The goal is the biaxial strain in the (001) plane that brings the minimum direct gap of Mg3Cd2O5 (Immm) to 4.134 eV, with a tolerance of 0.006 eV. The runs use PBE0+D3(BJ) in the unnamed plane-wave code. Before these calculations, we relax all crystal structures with PBEsol. We can run calculations only at 0, +1, +2 and +3 %.

A first run at 0 % returns 4.164 eV.

An extreme setting gives the first value, and that value is too high. The search therefore continues on the one remaining side with +1 %, which returns 4.138 eV.

The target of 4.134 eV is met within the tolerance, so no further run is needed.